### Target change in volume per atom of Rh (fcc): search over the pressure

The change in volume per atom of Rh (fcc) is to be brought to -2.224 %, within 0.200 %, by choosing the pressure. Calculations use PBE in Quantum ESPRESSO. Only the settings 2.5, 5, 7.5 and 10 GPa are available for calculation.

The search starts at 2.5 GPa, which gives -0.938 %.

A value that is too high at the end of the range leaves only one direction open. This was the case for the first run. The next run used 7.5 GPa. The calculation gave -2.670 %.

The runs at 2.5 GPa and 7.5 GPa lie on either side of the target. The next run, at 5 GPa, gives -1.827 %.

Between 5 GPa and 7.5 GPa there is no further setting to try. The results for these two settings enclose the target of -2.224 %. Neither is close enough to it. The best available choice is 5 GPa, which gives -1.827 %. A linear estimate puts the target at about 6.2 GPa.